The aim was to find the biaxial strain in the (0001) plane for which the mean nearest-neighbour distance of GeC5 (P3m1) equals 1.6029 Å to within 0.0005 Å. To this end, PET-OMat-S calculations were run with UPET. The accessible settings are restricted to -1.2, 0, +1.2 and +2.4 %, and no runs are possible at any other value.

At 0 %, a value of 1.5993 Å was obtained in the first run. So far the result is too low. It is known that stretching a crystal usually moves its atoms apart. Accordingly, +2.4 % is chosen as the next setting, and 1.6065 Å is obtained.

According to a straight line through the last two runs, the target lies at about +1.2 %. The closest setting available, +1.2 %, gave 1.6027 Å. The tolerance is met, and the search is concluded with three runs in total.